**The strain along [100] under uniaxial stress that gives NbCrN2 (P4/mmm) a chosen density**

For NbCrN2 (P4/mmm), the density depends on strain along [100] under uniaxial stress. The aim is a value of 7.49 g/cm³, within 0.01 g/cm³. The calculations are done with PBEsol in VASP. The settings at which a calculation may be performed are restricted to -3, -1.5, 0, +1.5 and +3 %.

The first run is at 0 %. It gives 7.43 g/cm³.

So far the result was too low. It is known that stretching a crystal usually lowers its density. That pointed to −1.5 % as the next setting. The run gave 7.49 g/cm³.

The target is 7.49 g/cm³, and this is within the tolerance. We stop here.